Screening crystals of space group I-4m2 for a given minimum direct gap

Among 12 crystals of space group I-4m2, I looked for one with a minimum direct gap of 0.5 eV (within 0.1 eV), calculating candidates one by one with PBEsol in the unnamed code.

The formation energy of each candidate is known from earlier calculations and is listed below.

\begin{tabular}{lr}
\hline
candidate & formation energy (eV/atom) \\
\hline
ScNbO4 & -3.126 \\
AlGa4As3P2 & -0.369 \\
Al2In3As5 & -0.276 \\
ZrHfSi2Se8 & -0.746 \\
LaTa2AgO7 & -2.672 \\
AlGa2In2P5 & -0.344 \\
Cd5TeSe2S2 & -0.546 \\
Sc2Ga2SbN5 & -0.642 \\
Al2In3N5 & -0.515 \\
Al2CuAsS2 & -0.669 \\
AlGa2In2As5 & -0.274 \\
NaLaTa2O7 & -2.975 \\
\hline
\end{tabular}

Among crystals of space group I-4m2, a higher formation energy has generally gone together with a smaller minimum direct gap in earlier results. The selection here is guided accordingly.

The first candidate is AlGa2In2As5, with a calculated minimum direct gap of 0.2 eV. Since the result is below the target, I chose a crystal with a lower formation energy, namely ZrHfSi2Se8 (-0.746 eV/atom), which gave 0.9 eV. Draw a straight line through the last two points. It reaches the target at a formation energy of roughly -0.476 eV/atom. Al2In3N5, at -0.515 eV/atom, is the closest match left. It gives 0.5 eV. This is the crystal in question, and the search ends after three runs.